The task is to find the pressure that brings the minimum direct gap of ScAlN2 (P3m1) to 4.235 eV. A deviation of up to 0.007 eV is accepted. We use mBJ in VASP 6.6.1. The crystal structures had been relaxed with PBE before these calculations. Only the settings 0, 3, 6 and 9 GPa are available for runs.

First, a run at 3 GPa. It gives 4.186 eV. This value is too low. With only one run, the direction is open. A second run at 6 GPa gives 4.233 eV. The target of 4.235 eV is reached at 6 GPa, with 4.233 eV.